**Picking one of the crystals that contain sulfur by its density of states near the Fermi level**

We have 12 crystals that contain sulfur. We want one with a density of states near the Fermi level of 0.432 states/eV per atom, give or take 0.020 states/eV per atom. Each candidate is calculated separately with PBEsol in SIESTA. Earlier calculations already give the mean nearest-neighbour distance for each candidate. The table shows them.

| candidate | structure | mean nearest-neighbour distance (Å) |
|---|---|---|
| InTlSeS | P4/mmm | 2.899 |
| ZnPbSeS | P4/mmm | 2.814 |
| BaRuSO2 | P4/mmm | 2.276 |
| CdPbSeS | P4/mmm | 2.884 |
| HgPbSeS | P4/mmm | 2.880 |
| InS | Pnma | 2.594 |
| Zn4P2S | P4/mmm | 2.455 |
| Ti2GeSnS6 | P4/mmm | 2.524 |
| Ta2S5 | I4/mmm | 2.307 |
| In6SiS | P-6m2 | 2.705 |
| NiCu2PbS4 | I-4 | 2.260 |
| TaSF2 | P4/mmm | 2.099 |

Among crystals that contain sulfur, earlier results link the two properties. A larger mean nearest-neighbour distance mostly comes with a lower density of states near the Fermi level. That guides the next choice.

First up is InS, which gives 0.224 states/eV per atom. We fell short. So we pick BaRuSO2, which has a smaller mean nearest-neighbour distance of 2.276 Å. The result is 0.755 states/eV per atom. Draw a straight line through the last two results. It puts the target at a mean nearest-neighbour distance of about 2.469 Å. Of the crystals left, Zn4P2S comes nearest, at 2.455 Å. It gives 0.264 states/eV per atom. The last two results define a straight line. That line reaches the target near a mean nearest-neighbour distance of 2.394 Å. So we take Ta2S5, at 2.307 Å, and get 0.423 states/eV per atom. This is close enough to 0.432 states/eV per atom. So this crystal is the one we wanted.